Volume per atom of CaPbTe2 (P4/mmm) and the biaxial strain in the (001) plane required for a given value

At what biaxial strain in the (001) plane does the volume per atom of CaPbTe2 (P4/mmm) reach 34.74 Å³, within 0.07 Å³? Calculations with PBE in VASP 6.6.1 are used to answer this. Runs can be performed only at 0, +0.8, +1.6 and +2.4 %.

A first run at +2.4 % gives 35.69 Å³. It is known that stretching a crystal usually gives it more volume. With the current value too high, the appropriate next setting is therefore +0.8 %, giving 34.71 Å³. That result lies within the tolerance, and the search is complete. An interpolation between the runs places the exact value of 34.74 Å³ at about +0.849 %.